Target: a lattice parameter a of 3.605 Å for Ga2S3 (Imm2), within 0.006 Å. The setting varied is pressure, and each run is carried out with PET-OMAD-S in UPET. Calculations can be carried out only at 0, 2, 4 and 6 GPa, so any answer is restricted to these settings.

At 6 GPa, the initial run yields 3.540 Å. Because pressure usually shortens the lattice parameters and the current value is too low, the workflow selects 4 GPa as the next setting. It returns 3.570 Å. A straight line through the last two runs reaches the target at about 1.7 GPa. The nearest available setting is 2 GPa, which gives 3.607 Å. As this falls within the tolerance, the search is complete after three runs.